# Searching crystals that contain boron for a chosen formation energy

Among 11 crystals that contain boron, we search for one whose formation energy equals -0.64 eV/atom to within 0.10 eV/atom. Each candidate is calculated in turn with PBEsol in the unnamed code.

Each candidate's mean atomic mass, known beforehand, appears in the table below.

```
candidate             mean atomic mass (u)
LuNiBC (P4/nmm)                      64.12
AlIn2BAs4 (Cm)                       70.89
CuBS2 (I-42d)                        34.62
B6P5N (P31m)                         19.48
CoPtB (Ima2)                         88.27
BPO4 (I-4)                           17.63
BaAl2B2O7 (R32)                      27.08
Y3ScIn4B4N12 (P3m1)                  40.93
InB2PN2 (Imm2)                       32.57
Sc3Al3GaB5N12 (P31m)                 21.15
B3Sb2P (Cmc2_1)                      51.15
```

Earlier results give a useful pointer here: among crystals that contain boron, those with a higher mean atomic mass tend, in most cases, to have a higher formation energy as well.

For CoPtB, the first candidate, the calculated formation energy is -0.12 eV/atom. This is too high, so a crystal with a lower mean atomic mass is chosen next: AlIn2BAs4, with a mean atomic mass of 70.89 u. It gives -0.01 eV/atom. The result for AlIn2BAs4 moved away from the target, against the rule of thumb, so the mean atomic mass is evidently not all that matters. The search continues. As the value is too high, the next candidate should have a lower mean atomic mass. For LuNiBC, with 64.12 u, the calculation gives -0.60 eV/atom. The search thus ends with this crystal, which matches the target of -0.64 eV/atom within the tolerance. In total it took three runs.